The aim is to identify, among 11 sheets that contain tellurium, a crystal whose minimum direct gap is 0.738 eV to within 0.080 eV. Candidates are calculated one after another with PBE+D3(BJ) using the unnamed plane-wave code.

Each candidate's mean nearest-neighbour distance has already been calculated. The values are given in the table below.

```
candidate            form  mean nearest-neighbour distance (Å)
Ga3In3TeSe5  single layer                                 2.54
GaTeCl           3 layers                                 2.35
GaSb3Te2Se4  single layer                                 2.78
In6Te2Se3S       2 layers                                 2.66
Sb4Te2SeS3       3 layers                                 2.78
Bi3SbTe5Se       3 layers                                 3.00
CdMoTeO6     single layer                                 1.87
ScSbTeSe2    single layer                                 2.80
In2TeSe          2 layers                                 2.75
PtTeSe       single layer                                 2.60
Bi5SbTe8Se       2 layers                                 3.06
```

The search draws on a tendency seen in earlier results for sheets that contain tellurium, where those with a larger mean nearest-neighbour distance mostly have a smaller minimum direct gap. The search starts with In2TeSe, which gives 0.875 eV. As the result exceeds the target, the next candidate should have a larger mean nearest-neighbour distance. ScSbTeSe2, with 2.80 Å, yields 0.610 eV. Too low, so the search moves to a smaller mean nearest-neighbour distance. GaSb3Te2Se4, with 2.78 Å, gives 0.750 eV. The result is close enough to 0.738 eV, so this is the crystal that was looked for. The search took three runs.